Among 8 crystals that contain germanium, the search looks for one whose formation energy comes to -1.014 eV/atom, give or take 0.080 eV/atom, calculating candidates one by one with SevenNet-0 in SevenNet 0.13.0.

Each candidate's mean nearest-neighbour distance has been calculated before, and those values are collected below.

```
candidate          mean nearest-neighbour distance (Å)
TiGeN2O (P2_1)                                   1.813
TiGe2 (Fddd)                                     2.669
ZrSi2GeO8 (I-4m2)                                1.712
Hf2GeSnO8 (P2/m)                                 2.011
Si2GeSnO8 (Imm2)                                 1.816
Ge3Te2Se (I4/mmm)                                2.872
Co2NiPdSi3Ge (Pm)                                2.325
Zr3GeO8 (Cm)                                     2.008
```

Earlier results for crystals that contain germanium offer a useful guide: among them, a larger mean nearest-neighbour distance mostly goes with a higher formation energy. That pattern shapes the choice of which candidate to try.

The search starts with Ge3Te2Se, which gives -0.133 eV/atom.

That is too high, so the next candidate should have a smaller mean nearest-neighbour distance: Co2NiPdSi3Ge, with 2.325 Å. It gives -0.500 eV/atom.

The value lies above the target. A smaller mean nearest-neighbour distance is needed, and Hf2GeSnO8, with 2.011 Å, gives -2.593 eV/atom.

After three runs, the search ends without a match. Judging by the results gathered so far and the rule that steered the search, the crystal we are looking for should have its mean nearest-neighbour distance somewhere between 2.011 Å and 2.325 Å, yet none of the candidates still untried falls in that window. The nearest result came from Co2NiPdSi3Ge, at -0.500 eV/atom.